# Adjustment of share of Zn replaced by Cd to obtain a given lattice parameter c in Mg3Zn2O5 (R-3m)

This section determines the share of Zn replaced by Cd at which the lattice parameter c of Mg3Zn2O5 (R-3m) reaches 36.9841 Å, within 0.1000 Å. The question is answered by calculations with PBE in GPAW 26.7.0. For this purpose, computations are limited to the values 0, 25, 50, 75 and 100 %.

The starting point is 100 %, which gives 39.2366 Å. A result above the target at the outermost setting leaves only one direction open for the search. The calculation proceeds to 75 %, which gives 38.6701 Å. According to a linear estimate from the last two runs, the target lies at about 1 %. The calculation is carried out at 0 %, the nearest available setting, and produces 36.9778 Å. The value falls within the accepted tolerance, which brings the search to an end after three runs.